What pressure gives Al2O3 (R-3c) the wanted maximum zone-centre phonon frequency without LO shift

For Al2O3 (R-3c) I look for the pressure that brings the maximum zone-centre phonon frequency without LO shift to 749.4 cm⁻¹, give or take 1.0 cm⁻¹, using PBEsol in VASP 6.6.1. Runs are possible at 0, 1.5, 3 and 6 GPa only, so I have to work with those points.

Starting point: 6 GPa, giving 763.2 cm⁻¹.

Result of the first run too high, and that run used the extreme setting at its end of the range. So I can only move one way. 1.5 GPa gives 741.5 cm⁻¹.

A straight line through the last two runs reaches the target at about 3.1 GPa. The nearest available setting is 3 GPa, which gives 748.8 cm⁻¹.

The result matches the target of 749.4 cm⁻¹ closely enough, so I end the search.